### Finding the share of Ag replaced by Co that gives Ag (fcc) a chosen net spin moment per atom

For Ag (fcc), the task is to find the share of Ag replaced by Co at which the net spin moment per atom equals 0.38 μB to within 0.06 μB. The runs below are PBEsol calculations done in VASP. Keep in mind that the settings are fixed in advance. Only 25, 50, 75 and 100 % can be used.

The search begins with a run at 50 %, which gives 0.85 μB. This is too high, and a single run does not show which way to go. So a second run is made at 75 %. It gives 1.28 μB. Following a straight line through the last two points, the target should lie near 23 %. So the next run is at 25 %, the closest setting, and gives 0.36 μB. Since this is close enough to 0.38 μB, the search is complete.